This search looks for the pressure at which the entropy at 298 K of Mg2Si (antifluorite) equals 23.02 J/(K·mol of atoms), to within 0.10 J/(K·mol of atoms). All runs are done with PET-OMAD-S in UPET. A run can be set up at 0, 2, 4 and 6 GPa, but not at any other setting.

At 4 GPa, the first value is 23.82 J/(K·mol of atoms). Too high so far. To learn the direction, a second run is made at 2 GPa, giving 24.68 J/(K·mol of atoms). A straight line through the last two runs reaches the target at about 5.9 GPa. The nearest available setting is 6 GPa, which gives 23.02 J/(K·mol of atoms). That meets the target within the tolerance, so the search finishes with three runs.